This section seeks, among 10 crystals of three elements, a crystal whose maximum zone-centre phonon frequency without LO shift equals 440 cm⁻¹ to within 10 cm⁻¹, with each candidate calculated in turn using PET-OMAD-S as implemented in UPET.

The mean atomic mass of each candidate is already known and is listed in the table below.

| candidate | structure | mean atomic mass (u) |
|---|---|---|
| ZnPbTe2 | P-4m2 | 131.9 |
| AlInSe2 | I4/mcm | 74.9 |
| InCuSe2 | P3m1 | 84.1 |
| KCuTe | P6_3/mmc | 76.7 |
| HfTiC2 | I4_1/amd | 62.6 |
| Sc3GaPb | Pm-3m | 82.4 |
| Ga2InAs3 | I-4m2 | 79.8 |
| GaIn3Se4 | I422 | 91.3 |
| Cd2PbSe3 | P3m1 | 111.5 |
| AlInSe3 | R-3 | 75.7 |

Among crystals of three elements, a higher mean atomic mass has mostly gone together with a lower maximum zone-centre phonon frequency without LO shift in earlier results, which provides a guide for the search.

1. The first candidate is KCuTe, and its maximum zone-centre phonon frequency without LO shift is calculated to be 187 cm⁻¹.
2. With the value too low, the next choice is AlInSe2, which has a lower mean atomic mass of 74.9 u and gives 234 cm⁻¹.
3. The result lies below the target, so the next candidate should have a lower mean atomic mass. This is HfTiC2, whose mean atomic mass is 62.6 u, and it yields 633 cm⁻¹.

Across the three runs carried out, no crystal met the requirement. The guiding rule and the values already obtained indicate that the desired mean atomic mass should lie between 62.6 u and 74.9 u, and because none of the untried candidates falls inside these bounds, the search was brought to an end. The nearest value was found for HfTiC2, namely 633 cm⁻¹.